# Screening of films that contain selenium by ionisation energy

Which of 8 films that contain selenium has an ionisation energy of 5.7 eV, within 0.1 eV? The ionisation energy is calculated with HSE06@PBE in GPAW 26.7.0 for one candidate at a time. The crystal structures used in these calculations had previously been relaxed with PBE. For each candidate, the band gap is known from earlier calculations and is given below.

| candidate | crystal structure | film | band gap (eV) |
|---|---|---|---|
| MgPbSeS(11-20) | R3m | 4.0 Å | 3.3 |
| SiSnSeO3(100) | – | 9 Å, Se at the surface | 0.9 |
| MgZnSe2(11-20) | P3m1 | 8.3 Å | 3.2 |
| Bi2Se3(100) | Pnma | 17.5 Å | 1.5 |
| MgZn2SeS2(11-20) | P3m1 | 4.0 Å | 3.8 |
| Zn2CdSeS2(100) | Imm2 | 6.0 Å | 2.8 |
| SnPb2SeS2(11-20) | P3m1 | 4.3 Å | 2.0 |
| ZnCd2Se2S(010) | Cm | 8.4 Å | 2.4 |

The choice of candidates is guided by earlier results for films that contain selenium, in which a larger band gap mostly coincides with a higher ionisation energy. Starting with MgPbSeS(11-20), the ionisation energy is found to be 5.9 eV. Because the result is too high, Zn2CdSeS2(100) is calculated next. Its band gap of 2.8 eV is smaller, and it yields 6.5 eV. With Zn2CdSeS2(100), the result moved away from the target. The band gap is therefore not all that counts, and further candidates are needed. To bring the value down, the next candidate is Bi2Se3(100), with a smaller band gap of 1.5 eV. Its result is 5.7 eV. This crystal fulfils the condition, which concludes the search.